# Screening of films with (111) faces for work function

This memo describes a search among 13 films with (111) faces for one with a work function of 4.00 eV, within 0.05 eV. Candidates are calculated one by one with PBE in VASP.

The candidates and their mean nearest-neighbour distance, as obtained in earlier calculations, are listed in the table below.

```json
[
  {"candidate": "FeNi2(111)", "crystal structure": "–", "film": "12 Å, Fe at the surface", "mean nearest-neighbour distance (Å)": 2.487},
  {"candidate": "ZnAl3(111)", "crystal structure": "Cu3Au type", "film": "11.6 Å", "mean nearest-neighbour distance (Å)": 2.836},
  {"candidate": "AuSnBi(111)", "crystal structure": "–", "film": "8 Å, Sn at the surface", "mean nearest-neighbour distance (Å)": 3.027},
  {"candidate": "InAg3(111)", "crystal structure": "–", "film": "10 Å, Ag at the surface", "mean nearest-neighbour distance (Å)": 2.967},
  {"candidate": "LiZn(111)", "crystal structure": "Fd-3m", "film": "7.1 Å", "mean nearest-neighbour distance (Å)": 2.576},
  {"candidate": "In(111)", "crystal structure": "–", "film": "9 Å, In at the surface", "mean nearest-neighbour distance (Å)": 3.237},
  {"candidate": "Ti2Mo(111)", "crystal structure": "–", "film": "14 Å, Mo at the surface", "mean nearest-neighbour distance (Å)": 2.844},
  {"candidate": "MnNi3(111)", "crystal structure": "Cu3Au type", "film": "8.2 Å", "mean nearest-neighbour distance (Å)": 2.485},
  {"candidate": "Pd3Sn(111)", "crystal structure": "Cu3Au type", "film": "11.7 Å", "mean nearest-neighbour distance (Å)": 2.826},
  {"candidate": "ZrIr3(111)", "crystal structure": "Cu3Au type", "film": "6.9 Å", "mean nearest-neighbour distance (Å)": 2.752},
  {"candidate": "Ni3Pt(111)", "crystal structure": "Cu3Au type", "film": "6.3 Å", "mean nearest-neighbour distance (Å)": 2.541},
  {"candidate": "TaAg3(111)", "crystal structure": "Cu3Au type", "film": "9.6 Å", "mean nearest-neighbour distance (Å)": 2.767},
  {"candidate": "PtSn2(111)", "crystal structure": "fluorite", "film": "11.3 Å", "mean nearest-neighbour distance (Å)": 2.789}
]
```

The selection relies on a trend seen in earlier results for films with (111) faces: those with a larger mean nearest-neighbour distance mostly have a smaller work function. The first candidate is In(111), whose work function comes out as 3.83 eV. Since the result falls short of the target, the next candidate should have a smaller mean nearest-neighbour distance. This is AuSnBi(111) (3.027 Å), which gives 4.00 eV. This crystal meets the target of 4.00 eV within the tolerance and is the one sought.